Calculations with SevenNet-0 in SevenNet are carried out at several values of the share of Ag replaced by Na until the mean nearest-neighbour distance of TaAg2SbO6 (R-3) lies within 0.0010 Å of 2.0732 Å. The settings open to calculation are restricted to 0, 25, 50, 75 and 100 %.

The search begins at 25 %, which gives 2.0909 Å. With the value too high and only one run available, the direction is unknown, and a second run at 75 % returns 2.0792 Å. The change was in the right direction but too small, and 100 %, further along, is tried next, giving 2.0725 Å. This falls within the tolerance of the target, so the search ends. By interpolation between runs, the setting for exactly 2.0732 Å is roughly 97.4 %.